## A prescribed lattice parameter b for ZrHf (Cmmm) and the pressure required to reach it

The pressure at which the lattice parameter b of ZrHf (Cmmm) attains 5.251 Å, to within 0.004 Å, is to be determined. For this purpose, calculations are carried out with PBE using VASP. The settings open to calculation are restricted to 0, 1.5, 3 and 4.5 GPa.

The search is begun at 4.5 GPa, where 5.229 Å is obtained. The value obtained so far is too low. Since pressure usually shortens the lattice parameters, the next run is made at 3 GPa, which gives 5.253 Å. The deviation from the target of 5.251 Å is within the tolerance, so the search stops here, after two runs in all.